Among 10 crystals of space group P2_1/c that contain oxygen, a crystal with a transverse speed of sound of 3.87 km/s within 0.04 km/s is sought. The transverse speed of sound is calculated for one candidate at a time, with SevenNet-0 in SevenNet. The volume per atom of each candidate is known from earlier calculations and is listed below.

\begin{tabular}{lr}
\hline
candidate & volume per atom (Å³) \\
\hline
Y2TiNiO6 & 11.49 \\
HfO2 & 11.63 \\
TaNbO4 & 12.15 \\
BiSbO4 & 15.29 \\
TaRuO4 & 10.52 \\
Mg3N2O8 & 11.10 \\
Zn2SiSnO6 & 9.95 \\
NbRuO4 & 10.60 \\
HfMoO4 & 12.53 \\
Sr2HfNbO6 & 13.72 \\
\hline
\end{tabular}

Among crystals of space group P2_1/c that contain oxygen, a larger volume per atom has mostly gone with a lower transverse speed of sound in earlier results. The choice of candidate is guided by this. The transverse speed of sound of NbRuO4, taken first, comes out as 3.12 km/s. With the result too low, Zn2SiSnO6 is calculated next, as its volume per atom of 9.95 Å³ is smaller. The value obtained is 3.88 km/s. This result is close enough to 3.87 km/s, and the crystal is taken as the one sought. In total, two runs were made.